Using GPAW 26.7.0 with LDA, we calculate the band gap of 14 crystals of three elements one by one until one comes to 0.75 eV, within 0.10 eV. The crystal structures had been relaxed with PBEsol before these calculations. For every candidate, the mean atomic mass is known beforehand and given below.

```
candidate         mean atomic mass (u)
ZnSiO3 (C2/m)                    28.29
GaCuSe2 (I-42d)                  72.80
Ni2WSn (Heusler)                104.98
Ga2InP3 (Imm2)                   57.86
In2BiP (P3m1)                   117.40
Nb4CN3 (P-3m1)                   53.21
GeSb2O6 (P-31m)                  45.79
ZnSiN2 (R3m)                     30.37
Al4BAs5 (Imm2)                   49.33
Mg5ZnO6 (Cmmm)                   23.57
Ga5In3N8 (Pm)                    50.32
TaGaO4 (P2/c)                    52.44
NiPtGe3 (P3m1)                   94.33
CaIrSi3 (I4mm)                   63.31
```

For crystals of three elements, earlier results link a higher mean atomic mass to a smaller band gap in most cases. Candidates are picked with this in mind.

First, In2BiP: the result is 0.00 eV. To raise the value, the next candidate has a lower mean atomic mass. This is Ni2WSn at 104.98 u, giving 0.00 eV. Since the value is below the target, we turn to NiPtGe3, with a lower mean atomic mass of 94.33 u. It returns 0.00 eV. The result falls short of the target. We move to a lower mean atomic mass and take GaCuSe2 (72.80 u), which yields 0.00 eV. This is too low, so the next candidate has a lower mean atomic mass: Nb4CN3, with 53.21 u. It gives 0.00 eV. Too low. The next choice is ZnSiN2, whose mean atomic mass of 30.37 u is lower, and its result is 0.82 eV. The result is close enough to 0.75 eV, and this crystal completes the search.